Which of 15 crystals of space group I4/mmm has a density of 8.4 g/cm³, within 0.4 g/cm³? The density is calculated with PBEsol in VASP 6.6.1, one candidate at a time.

Each candidate's mean atomic mass is already available. Here they are.

| candidate | mean atomic mass (u) |
|---|---|
| GaSn3 | 106 |
| Cu | 64 |
| LaC2 | 54 |
| MnAu2 | 150 |
| BaRh2P2 | 81 |
| BaGa2Ir2 | 132 |
| BaNi2P2 | 63 |
| Y | 89 |
| Hf2PbSb4 | 150 |
| Mg3Te | 50 |
| Au | 197 |
| HfC2 | 68 |
| BaO2 | 56 |
| CsIr2As2 | 133 |
| Hg | 201 |

For crystals of space group I4/mmm, earlier data suggest the mean atomic mass and the density mostly rise together: a higher mean atomic mass usually means a higher density. This steers the search.

We start with BaGa2Ir2. Its density comes out at 11.0 g/cm³. That is too high, so a crystal with a lower mean atomic mass is next: Y, whose mean atomic mass is 89 u. It gives 4.8 g/cm³. A linear estimate from the last two results points to a mean atomic mass of about 114 u. The closest remaining candidate is GaSn3 (106 u), which gives 7.2 g/cm³. The search ends without a match. Based on the results so far and the rule guiding the search, the wanted crystal should have a mean atomic mass between 106 u and 132 u, but none of the untried candidates falls in that range. The closest result was GaSn3's, at 7.2 g/cm³. This took three runs in total.